We used GPAW 26.7.0 with r2SCAN to work out which strain along [110] under uniaxial stress gave ZnO (zinc blende) a uniaxial stress of 2.13 GPa, allowing 0.30 GPa either way. Only the settings -2.4, -1.2, +1.2 and +2.4 % are admissible for the calculations.

To begin with we ran at +1.2 %, and the result was 1.37 GPa. Since more stretching needs more tensile stress, and our value was too low, we went to +2.4 % next. It came out at 2.69 GPa. So the search ended without a setting that hit 2.13 GPa. The results for +1.2 % and +2.4 % sat on either side of it, and no setting lay between those two. Neither was within the tolerance. The nearer was +2.4 %, giving 2.69 GPa. By linear interpolation the target would have been reached at about +1.9 %.